Selecting from crystals that contain gallium by minimum direct gap

Which of 13 crystals that contain gallium has a minimum direct gap of 1.5 eV, within 0.2 eV? We answer this one candidate at a time. Each calculation uses HSE06@PBE in GPAW. A separate relaxation with PBE gave the crystal structures.

The table below lists the known mean atomic mass of each candidate.

| candidate | structure | mean atomic mass (u) |
|---|---|---|
| LiGaAsI | R3m | 69.62 |
| AlGa3As2P2 | Pmm2 | 55.99 |
| LiMg6GaO8 | P4/mmm | 21.91 |
| AlGaIn4P6 | Pm | 61.82 |
| GaB2P3 | Cmc2_1 | 30.71 |
| Li2AlGaO4 | C222_1 | 21.82 |
| Al3GaIn2Sb6 | Cm | 92.57 |
| Ga7Sb3P4 | Cm | 69.80 |
| YGaN2 | Cm | 46.66 |
| Ga2O3 | R-3c | 37.49 |
| AlGa2N3 | Cm | 34.74 |
| Ga2InN3 | P6_3mc | 49.38 |
| LuGa3O6 | R3 | 48.01 |

For crystals that contain gallium, mean atomic masses and minimum direct gaps mostly move in opposite directions in earlier results. So a higher mean atomic mass points to a smaller minimum direct gap. The choice follows this rule.

AlGa3As2P2 is calculated first. Its minimum direct gap is 1.9 eV. The value is too high. We choose AlGaIn4P6, whose mean atomic mass is higher, at 61.82 u. It returns 1.5 eV. This crystal meets the target of 1.5 eV. The search stops here.